# Screening crystals that contain zinc for minimum direct gap

The task is to find a crystal with a minimum direct gap of 1.1 eV, within 0.1 eV, among 9 crystals that contain zinc. The minimum direct gap of each candidate is computed separately with HSE06@PBE in GPAW. The crystal structures were relaxed beforehand with PBE.

For all candidates, the mean atomic mass is available beforehand:

```
candidate,structure,mean atomic mass (u)
ZnSnO2,Pm,54.02
Zn2Hg2SeS3,Pmm2,88.39
Zn4SiGeSn2O12,R3,39.58
Zn4TeSeS2,Cm,66.53
Zn2CdSe2S,Cm,72.20
Zn3CdTe4,P3m1,102.37
K4ZnSbAs,R3m,59.78
MgZnGe2O6,R3,33.09
ZnPbSeS,R3m,95.90
```

For crystals that contain zinc, earlier results indicate that the minimum direct gap is mostly smaller where the mean atomic mass is higher. The choice of candidates follows this trend. The first candidate is Zn4SiGeSn2O12. Its minimum direct gap comes out as 3.3 eV. This result is too high. A crystal with a higher mean atomic mass is tried next. That is Zn2Hg2SeS3, with a mean atomic mass of 88.39 u. It gives 1.2 eV. This crystal is the one sought, and the search ends.